Screening crystals of three elements by mean nearest-neighbour distance

We look for the crystal among 10 crystals of three elements whose mean nearest-neighbour distance is 2.252 Å, within 0.030 Å, and calculate the mean nearest-neighbour distance of one candidate at a time with PBE+D3(BJ) in VASP 6.6.1.

We already know the mean atomic mass of every candidate and list it below.

| candidate | mean atomic mass (u) |
|---|---|
| TaWSe4 (Pmmn) | 113.4 |
| In2Bi2Te3 (R-3m) | 147.2 |
| Zn5CdS6 (Amm2) | 52.6 |
| AlB2P3 (Amm2) | 23.6 |
| Bi2Te2Se (Cm) | 150.4 |
| AlB5Sb6 (P-6m2) | 67.6 |
| CuAu3Sn4 (P2/m) | 141.2 |
| AlBSb2 (P-3m1) | 70.3 |
| Al2SeS2 (P-3m1) | 39.4 |
| ZrTiI8 (C2) | 115.4 |

The choice follows a trend from earlier results for crystals of three elements: those with a higher mean atomic mass mostly have a larger mean nearest-neighbour distance.

The search starts with In2Bi2Te3, whose mean nearest-neighbour distance comes out at 3.000 Å.

To bring the result down, the next candidate is Al2SeS2, whose mean atomic mass of 39.4 u is lower. It gives 2.267 Å.

The search therefore ends with this crystal, after two runs.